This search looks for the thickness of a film with (110) faces that brings the mean nearest-neighbour distance of NaAgO (half-Heusler) to 2.17 Å. A deviation of up to 0.01 Å is accepted. All runs use PBE in Quantum ESPRESSO. The set of possible settings was limited to 4, 6, 8.1 and 10.1 Å.

A first calculation at 10.1 Å returns 2.27 Å. Since the first setting lies at one end of the range, a result that is too high leaves only one side open. The search moves to 8.1 Å. This run gives 2.22 Å. The last step went the right way but not far enough. The next run is at 4 Å, further on. It gives 2.13 Å. Since the target falls between the values at 4 Å and 8.1 Å, we run at 6 Å. This gives 2.17 Å. With 2.17 Å at 6 Å, the target is met. Four runs were needed in all.